The goal is to find the biaxial strain in the (001) plane at which the density of Ba2ZrTiO6 (P4/mmm) comes to 6.27 g/cm³, give or take 0.01 g/cm³. The tool for this is rigid-ion Morse, run in LAMMPS. Runs were possible at a fixed set of values, namely -2.25, -1.5, -0.75 and 0 %.

We start at 0 %. The result is 6.15 g/cm³.

The result is too low. Basic physics says that stretching a crystal usually lowers its density. This makes −1.5 % the sensible next setting. It returns 6.27 g/cm³.

This meets the target closely enough, and the search ends.